Picking a crystal with a set effective electron mass from crystals of four elements

To find a crystal among 13 crystals of four elements with an effective electron mass of 1.1 mₑ (within 0.1 mₑ), I calculated candidates one at a time using BLYP in Quantum ESPRESSO 7.5. For the structures themselves, a prior relaxation with PBEsol was used. For each candidate, the minimum direct gap is available from earlier calculations:

| candidate | structure | minimum direct gap (eV) |
|---|---|---|
| KLiH2S2 | P-4m2 | 3.2 |
| HfTiSn2O8 | P-1 | 2.1 |
| Al2Ga3InN6 | P3m1 | 1.2 |
| ScAl2BiO6 | I-42m | 2.8 |
| Ba2ZnTeO6 | Fm-3m | 0.7 |
| LiZnPSe4 | I-4 | 2.0 |
| Al2GaInN4 | P3m1 | 1.4 |
| LiZnPS4 | I-4 | 3.1 |
| ScGa2In3N6 | Cm | 0.9 |
| LiZnPTe4 | I-4 | 1.1 |
| ScIn3B2N6 | Cm | 0.6 |
| LaYAl2O6 | P4/mmm | 3.7 |
| TiSiSn2O8 | P-1 | 2.1 |

Earlier results for crystals of four elements show that those with a larger minimum direct gap mostly have a larger effective electron mass, which helps guide the choice. First up is LiZnPTe4, which gives 0.7 mₑ. With the last result too low, LiZnPSe4 follows (minimum direct gap 2.0 eV, which is larger), and it gives 1.1 mₑ. This crystal matches 1.1 mₑ within tolerance, which ends the search.